## Searching crystals of space group P-4m2 for a target transverse speed of sound

This search asks which of 8 crystals of space group P-4m2 reaches a transverse speed of sound of 3.90 km/s, within 0.08 km/s. The transverse speed of sound is computed for a single candidate at each step, with PBE+D3(BJ) in CP2K. Earlier work has given us the mean nearest-neighbour distance for all candidates, shown in the following table.

| candidate | mean nearest-neighbour distance (Å) |
|---|---|
| B2PN | 1.73 |
| CdSnAs2 | 2.64 |
| InAlN2 | 1.98 |
| CdHgS2 | 2.55 |
| Cd6SeS5 | 2.56 |
| AlInP2 | 2.42 |
| In2PN | 2.31 |
| AlBAs2 | 2.22 |

We let earlier results for crystals of space group P-4m2 guide the choice. In those, the ones with a larger mean nearest-neighbour distance mostly have a lower transverse speed of sound.

The search begins with Cd6SeS5, which gives 1.77 km/s.

We need to go up, so we try a smaller mean nearest-neighbour distance: AlBAs2 at 2.22 Å, which gives 3.85 km/s.

This crystal is the one we were looking for, and the search stops here.